Finding the biaxial strain in the (0001) plane that gives Na3BrCl2 (P-6m2) its wanted mean nearest-neighbour distance

The aim is to find the biaxial strain in the (0001) plane at which Na3BrCl2 (P-6m2) attains a mean nearest-neighbour distance of 2.91 Å, to within 0.01 Å. Calculations with SevenNet-0 in SevenNet provide the answer. Only the settings -3, -1.5, 0, +1.5 and +3 % enter the calculations, so the answer must come from among them.

The search starts at +3 %, where the result is 2.93 Å.

The value so far is too high. Since stretching a crystal usually moves its atoms apart, the search moves to +1.5 %, which gives 2.91 Å. With this result inside the tolerance, the search concludes.